This search covers 12 crystals of space group Pmmm that contain oxygen. The goal is a transverse speed of sound of 3.349 km/s, within 0.060 km/s. Candidates are calculated one at a time with SevenNet-0 in SevenNet. For all candidates, the mean atomic mass is known in advance. It is listed below.

| candidate | mean atomic mass (u) |
|---|---|
| ZrHfSiGeO8 | 41.54 |
| Zr2SiSnO8 | 38.10 |
| ZrSiGeSnO8 | 36.55 |
| ZrGeO4 | 37.98 |
| HfSiGe2O8 | 39.99 |
| Na3InO2 | 35.96 |
| HfSiSn2O8 | 47.67 |
| HfTa2NbO8 | 63.44 |
| Hf2SiSnO8 | 52.65 |
| Hf2GeSnO8 | 56.36 |
| GeSnO4 | 42.56 |
| Ti2SiSnO8 | 30.88 |

Earlier data on crystals of space group Pmmm that contain oxygen help here. In these, the transverse speed of sound is mostly lower where the mean atomic mass is higher. This tells us which candidate to try.

1. We begin with ZrGeO4, which gives 3.935 km/s.
2. Too high. We move to a higher mean atomic mass and choose HfSiSn2O8 (47.67 u). The result is 3.688 km/s.
3. By a straight line through the last two results, we need a mean atomic mass of about 60.97 u. HfTa2NbO8 has 63.44 u, the nearest value left. Its result is 2.592 km/s.
4. The last two results give a linear estimate. The target should lie at a mean atomic mass of about 52.55 u. Among those left, Hf2SiSnO8 is closest at 52.65 u. It yields 3.511 km/s.
5. A straight line through the last two results puts the target at a mean atomic mass of about 54.55 u. Of the remaining candidates, Hf2GeSnO8 comes nearest, with 56.36 u. It gives 3.388 km/s.

This crystal meets the tolerance. The search ends after five runs.